# Matching a set minimum direct gap within a group of crystals that contain germanium

There are 13 crystals that contain germanium to choose from. We look for one with a minimum direct gap of 4.8 eV, within 0.1 eV. The minimum direct gap is calculated with PBE+D3(BJ) in GPAW 26.7.0, one candidate at a time. These calculations start from structures relaxed with PBEsol.

The table below lists the candidates with their known mean atomic mass.

| candidate | structure | mean atomic mass (u) |
|---|---|---|
| Si2GeN4 | Cc | 26.40 |
| GeO2 | P3_121 | 34.88 |
| InAgGe2O6 | R-3 | 46.39 |
| CdGeH2O4 | Pm | 31.38 |
| SiGe5N8 | F-43m | 35.95 |
| Si3GeO8 | R3m | 23.74 |
| ZnGeN2 | Pna2_1 | 41.51 |
| Ge2CO6 | C2 | 28.14 |
| GeO2 | rutile | 34.88 |
| SiGe5N8 | Pm | 35.95 |
| Cs2GeSnI6 | P4/m | 121.86 |
| Rb4GeS4 | P-43m | 60.30 |
| Si3Ge3N8 | R3 | 29.59 |

The choice is guided by earlier results for crystals that contain germanium. In those, the mean atomic mass and the minimum direct gap mostly move in opposite directions. A higher mean atomic mass therefore points to a smaller minimum direct gap.

InAgGe2O6 is calculated first. Its minimum direct gap is 1.1 eV. Too low. We move to a lower mean atomic mass and choose Si3GeO8 (23.74 u). The result is 4.8 eV. The value agrees with 4.8 eV within the tolerance. So this crystal is the one we wanted.